Out of 11 crystals of three elements, one is sought whose volume per atom equals 18.77 Å³ within 0.70 Å³. The volume per atom is computed candidate by candidate with HSE06 in VASP.

The candidates and their known mean atomic masses are listed below.

```
candidate	structure	mean atomic mass (u)
Mg3BiSb	Cm	80.7
In2BiSb	P-4m2	140.1
MgHgO2	P-4m2	64.2
CdHgS2	P-4m2	94.3
Al7InAs8	F-43m	56.4
MgHgSe2	P-4m2	95.7
LiTlSe2	P-4m2	92.3
GaInP2	P-4m2	61.6
Ga3SbAs2	Imm2	80.1
Cs2SnI6	Fm-3m	127.3
Al2InAs3	Imm2	65.6
```

Earlier work on crystals of three elements links the mean atomic mass to the volume per atom. Where the mean atomic mass is higher, the volume per atom is mostly larger as well. This guides the selection.

MgHgO2 is calculated first. The result is 14.46 Å³.

Too low a value calls for a higher mean atomic mass. The candidate Ga3SbAs2, with 80.1 u, is calculated next and gives 24.67 Å³.

A linear estimate from the last two results places the target near a mean atomic mass of 70.9 u. The closest remaining candidate is Al2InAs3, at 65.6 u. Its result is 24.55 Å³.

The search ends without a match. The results so far and the rule that guided the search put the mean atomic mass of the wanted crystal between 64.2 u and 65.6 u. None of the untried candidates falls in that range. The closest result was that of MgHgO2, at 14.46 Å³.